Here we search for the thickness of a film with (100) faces that brings the mean nearest-neighbour distance of Ag3PS4 (Pmn2_1) to 2.216 Å within 0.002 Å, using r2SCAN in VASP. Only 3.8, 7.5, 11.3 and 15.1 Å can be chosen as settings for a run.

We begin with 3.8 Å, which gives 2.171 Å.

The first run used a setting at one end of the range, and its value came out too low. That leaves only settings on one side, so the next run uses 11.3 Å, which gives 2.215 Å. This matches the target of 2.216 Å within the tolerance, so the search stops after two runs.